# W2Se3S (single layer): minimum direct gap controlled by strain along the line at right angles to a shortest lattice vector under uniaxial stress

The minimum direct gap of W2Se3S (single layer) is to be brought to 2.08 eV, within 0.01 eV, by varying the strain along the line at right angles to a shortest lattice vector under uniaxial stress. Each run is a GLLB-SC calculation in GPAW 26.7.0. Structures had been relaxed with r2SCAN before these calculations. Runs are possible only at the following settings: -0.8, 0, +0.8 and +1.6 %.

A first run at 0 % yields 2.13 eV. The value is above the target, but one run cannot show the direction. At +0.8 % the result is 2.08 eV. This lies within the tolerance of the target, so no further run is needed. Total: two runs.